Setting the band gap of CdS (zinc blende) by varying the thickness of a film with (110) faces

At which thickness of a film with (110) faces does the band gap of CdS (zinc blende) reach 1.66 eV, within 0.03 eV? Calculations with PBE in GPAW answer this. Runs can only be done at 4.2, 8.4, 12.6 and 16.8 Å. Nothing in between is available.

The first run, at 4.2 Å, gives 2.07 eV. With the first run at an extreme setting giving too high a value, there was only one way to go, and 8.4 Å was run next, giving 1.66 eV. This meets the tolerance, which ends the search after two runs.